In this example, the question is which of 13 crystals that contain sulfur has a minimum direct gap of 3.83 eV, within 0.10 eV. We calculate the minimum direct gap for one candidate at a time, using HSE06 in VASP. As a starting point, the known mean atomic mass of every candidate is listed in the table below.

| candidate | mean atomic mass (u) |
|---|---|
| CuAgHgSiS4 (I-4) | 66 |
| MgZn3Se2S2 (R3m) | 55 |
| Mg4CdSe3S2 (I-4m2) | 51 |
| AgSbS (Pnma) | 87 |
| CuCSN (P6_3mc) | 30 |
| InAu2BS4 (I-4) | 81 |
| ScInS2 (R-3m) | 56 |
| Mg2SeS (P-4m2) | 40 |
| GaCuS2 (I-42d) | 49 |
| ScInAg2S4 (P2/m) | 63 |
| HfS2 (Pca2_1) | 81 |
| ZnAg2GeSe2S2 (Fmm2) | 72 |
| MgAg2SnTe3S (Cc) | 97 |

Here a trend helps: among crystals that contain sulfur, a higher mean atomic mass mostly goes with a smaller minimum direct gap, according to earlier results. This guides which candidate to try next.

To start, we calculate MgAg2SnTe3S and obtain 0.86 eV.

This is too low, so a crystal with a lower mean atomic mass is taken next: Mg2SeS, with 40 u. It gives 3.84 eV.

This is the crystal we were looking for, so the search is finished.